### Locating the biaxial strain in the (0001) plane that yields a desired strain normal to the plane for Si3N4 (P6_3/m)

Using the unnamed code with PBEsol, we search for the biaxial strain in the (0001) plane that brings the strain normal to the plane of Si3N4 (P6_3/m) to -0.5 % within 0.1 %. Calculations are available only at -2.4, -1.2, +1.2 and +2.4 %.

A first calculation at -1.2 % returns 0.5 %. +2.4 % is chosen next because the value is too high and a crystal that is stretched in a plane usually gets thinner across it. This run gives -0.9 %. From a straight line through the last two runs, the target lies near +1.4 %. Running at the nearest setting, +1.2 %, yields -0.5 %. The search is complete after three runs, since this value matches the target within the tolerance.